Selecting a candidate by mean nearest-neighbour distance from crystals of space group P2_1/m

Using VASP 6.6.1 with PBE, 9 crystals of space group P2_1/m are screened one at a time for a mean nearest-neighbour distance of 2.06 Å, within 0.02 Å.

For guidance, the table gives the already known mean atomic mass of every candidate.

```
candidate  mean atomic mass (u)
Sc3InN4                   38.21
CoNiCuSn                  74.97
Ca2FeSbO6                 35.38
Pt2SiGe                  122.72
TiPdSi2                   52.61
CuAg2Sn                   99.50
Pd2SiGe                   78.39
Ni2SiGe                   54.53
HfSiO4                    45.10
```

Within crystals of space group P2_1/m, the mean atomic mass and the mean nearest-neighbour distance have tended to rise together: those with a higher mean atomic mass mostly have a larger mean nearest-neighbour distance. This informs the choice.

The first candidate is CoNiCuSn, and its mean nearest-neighbour distance comes out as 2.57 Å.

That is too high, so a crystal with a lower mean atomic mass is next: Ca2FeSbO6, with a mean atomic mass of 35.38 u. It gives 2.07 Å.

Since this crystal fits, the search stops after two runs.